**A crystal with a chosen minimum direct gap from among crystals of three elements**

We search 13 crystals of three elements for one with a minimum direct gap of 2.842 eV (to within 0.090 eV), calculating candidates one by one with BLYP in VASP. Structural relaxation was done separately, with HSE06.

For all candidates, the mean atomic mass is known in advance:

| candidate | structure | mean atomic mass (u) |
|---|---|---|
| GaAlSb2 | I-42d | 85.06 |
| Ba4CaO5 | I4/m | 66.94 |
| Ge2Bi2S5 | Cm | 80.39 |
| ZnGeO3 | R-3 | 37.20 |
| Ge2Bi2Te5 | Cm | 133.47 |
| ZnGeS3 | R-3 | 46.84 |
| HfTi3O8 | Immm | 37.51 |
| Ba4CdO5 | I4/m | 74.17 |
| Ge2Bi2Se5 | Cm | 106.45 |
| Ba4PbO5 | I4/m | 83.65 |
| BaMg2As2 | P-3m1 | 67.16 |
| Ba4MgO5 | I4/m | 65.36 |
| Ba4SrO5 | I4/m | 71.69 |

We are guided by a trend from earlier results for crystals of three elements: a higher mean atomic mass mostly comes with a smaller minimum direct gap.

Our first calculation, for Ge2Bi2S5, yields 0.791 eV. The value is too low, and ZnGeO3, having a lower mean atomic mass of 37.20 u, is therefore examined. It gives 2.798 eV. With this result the crystal meets the target of 2.842 eV, and we stop after two runs.